At which biaxial strain in the (100) plane does Th3Si2 (P4/mbm) have a mean nearest-neighbour distance of 2.861 Å? A deviation of up to 0.002 Å is accepted. The search uses SevenNet-l3i5 calculations run in SevenNet. Only the settings -2, -1, 0, +1 and +2 % are available for runs.

The first run is made at 0 %. It gives 2.873 Å. The current value is too high. It is known that stretching a crystal usually moves its atoms apart. The next setting is chosen on that basis. The run uses -1 %. It gives 2.860 Å. This value is within the tolerance around the target of 2.861 Å. The search is complete after two runs.